Target: a transverse strain of -0.49 % for YHSe (P-6m2), within 0.05 %. Setting to vary: strain along [11-20] under uniaxial stress. Each value is calculated with LDA in CP2K. The setting is limited to a fixed set. It can take -2.4, -1.2, +1.2 and +2.4 %, and nothing in between.

The first run is at -2.4 %. It gives 0.49 %. We try +1.2 % next, because the value is too high and a crystal that is stretched in one direction usually shrinks across it. The run gives -0.24 %. From the last two runs, a linear estimate gives about +2.4 %. The closest setting we can use is +2.4 %. This gives -0.46 %. The result lies within the tolerance, so the search is over.